The aim is to find the share of Se replaced by Te at which ZrSnSe3S (single layer) has a lattice parameter a of 3.7375 Å within 0.0080 Å, using LDA calculations in VASP. Runs are available only at 0, 33.3, 66.7 and 100 %.

At 100 %, the starting point, the result is 3.8274 Å. The starting run, at the edge of the range, returned a value above the target. This leaves settings on a single side. The run with 33.3 % follows and yields 3.6689 Å. From the last two runs, a straight line places the target at roughly 62 %, so the nearest available setting, 66.7 %, is run next and gives 3.7359 Å. The search is complete after three runs, since this value is within the tolerance.